The question is at which strain along [0001] under uniaxial stress the band gap of Zn3Cd2Se2S3 (R3m) comes to 1.396 eV, within 0.020 eV. The runs use AM05+U in VASP. The structures used here come from a relaxation with r2SCAN. That step came first. The available settings are -3, -1.5, 0, +1.5 and +3 %. No other setting can be run.

The first run, at 0 %, gives 1.445 eV. This is too high. The direction is not yet known, so a second run is made at -3 %. It gives 1.572 eV. The last two runs define a straight line. It meets the target near +1.2 %. The closest setting is +1.5 %, which gives 1.362 eV. Between 0 % and +1.5 % there is no further setting. The target 1.396 eV lies between their results. Neither is within the tolerance. We report +1.5 % as the closest, with 1.362 eV. A straight line through the two results gives about +0.9 %.

All runs described above are given below, in order.

```
strain (%),band gap (eV)
0,1.445
-3,1.572
1.5,1.362
```